Question: which of 13 bromine-doped crystals has a substitution energy of 1.2 eV, within 0.1 eV? The substitution energy is calculated with PBEsol in VASP, one candidate at a time. The table lists the distance to the site's neighbours of each candidate. The values come from earlier calculations.

```
candidate,crystal structure,defect,mean distance to neighbours (Å)
Ba2AgIO6,Fm-3m,"Br-doped, cell of 40 atoms",1.88
PdPtTe4,P-3m1,"Br-doped, cell of 24 atoms",2.75
CdS2,Pa-3,"Br-doped, cell of 24 atoms",2.76
LaTe,rock salt,"Br-doped, cell of 32 atoms",3.15
HgS,zinc blende,"Br-doped, cell of 32 atoms",2.93
Sb2TeSeS,P-1,"Br-doped, cell of 30 atoms",3.01
Mg2HgSeS2,P3m1,"Br-doped, cell of 24 atoms",2.84
PdTe2,CdI2 type,"Br-doped, cell of 27 atoms",2.72
MgZnSe2,P3m1,"Br-doped, −0.8% biaxial strain in the (0001) plane, cell of 36 atoms",2.69
GeSb2Te4,R-3m,"Br-doped, cell of 28 atoms",3.26
PtBiTe,P2_13,"Br-doped, cell of 24 atoms",2.84
Mg4Te2SeS,Amm2,"Br-doped, cell of 32 atoms",2.84
CdZnS2,P3m1,"Br-doped, cell of 36 atoms",2.73
```

The choice rests on earlier results for bromine-doped crystals. In these, the substitution energy mostly falls as the distance to the site's neighbours rises.

1. The search begins with Br-doped Sb2TeSeS, whose substitution energy is -0.1 eV.
2. The last result is too low. So a crystal with a smaller distance to the site's neighbours is next: Br-doped MgZnSe2, with 2.69 Å. It gives 1.2 eV.

This crystal matches the target 1.2 eV. The search stops after two runs.